Search over thickness of a film with (001) faces for CdO (rock salt). Goal: mean nearest-neighbour distance = 2.3754 Å within 0.0010 Å. Runs: SevenNet-l3i5, SevenNet 0.13.0. Runs are available only at 7.2, 11.9, 16.7 and 21.5 Å.

Run 1, at 7.2 Å: 2.3539 Å. Result of the first run is below the target. That run already sat at the limit of the range, so the search can only move one way. 16.7 Å gives 2.3760 Å. That meets the tolerance. No further runs needed.